At which biaxial strain in the (10-10) plane does the maximum zone-centre phonon frequency without LO shift of TiS (NiAs type) come to 357.48 cm⁻¹, give or take 1.00 cm⁻¹? We answer this with MACE-MPA-0 runs in MACE. The available settings are limited to -2.4, -1.6, -0.8 and 0 %, and the answer must be sought among these.

Run 1 at 0 % gives 339.75 cm⁻¹.

First run was at the edge of the available settings, and the value fell short. That leaves only settings on one side to try. Running -1.6 % next: 357.49 cm⁻¹.

That matches 357.48 cm⁻¹ within the tolerance. Search finished.

Interpolated between runs, exactly 357.48 cm⁻¹ would come at roughly -1.599 %.